We ask at which share of In replaced by Ti the lattice parameter c of ScInN2 (P3m1) reaches 5.3487 Å within 0.0200 Å, and answer this with r2SCAN calculations in the unnamed plane-wave code. We compute this quantity only at 0, 11.11, 16.67 and 25 %.

We start at 25 % and obtain 4.5729 Å. Because the first run sits at an extreme setting and its value falls short of the target, every remaining candidate lies on one side. The next run uses 16.67 % and yields 5.3057 Å. This moves toward the target without reaching it. A further step to 11.11 % gives 5.4013 Å. No setting meets the tolerance. The target of 5.3487 Å lies between the results for the neighbouring settings 11.11 % and 16.67 %, but neither falls close enough. The closest is 16.67 %, with 5.3057 Å, and a straight line between the two results reaches the target at about 14.2 %.